Biaxial strain in the (001) plane and the band gap of InBN2 (P-4m2)

For InBN2 (P-4m2), the biaxial strain in the (001) plane is sought that gives a band gap of 1.40 eV to within 0.01 eV. Each setting is evaluated with G0W0@PBE in VASP. For the relaxation of the structures, which was done first, PBEsol was used. Calculations are available only at -3, -2, -1 and 0 %, so the question can be answered only for these settings.

A first calculation is made at 0 % and gives 1.54 eV. Because the opening run at the extreme end of the range already produced a value above the target, the search could move in one direction only. At -1 % the result was 1.49 eV. According to a linear estimate from the last two runs, the target lies at about -2.8 %. A run at the nearest available setting, -3 %, gives 1.37 eV. Since the results at -3 % and -1 % bracket the target, -2 %, which lies between them, is tried next and yields 1.44 eV. The target 1.40 eV falls between the results for -3 % and -2 %, which are adjacent settings. Both miss the tolerance. Closest: -3 %, at 1.37 eV. A straight line between the two results crosses the target near -2.6 %.